The goal is a mean nearest-neighbour distance of 2.494 Å for SiGe2Sn (I-42d), within 0.001 Å, by adjusting the strain along [001] under uniaxial stress. The runs below were done with GFN1-xTB in tblite. The set of settings is fixed at -1, 0, +1 and +2 %, and runs outside that set are not possible.

A first run at 0 % comes out at 2.488 Å.

So far the result is too low, and because stretching a crystal usually moves its atoms apart, the search moves to +2 %. That run gives 2.494 Å. This result is close enough to 2.494 Å, and the search ends after two runs.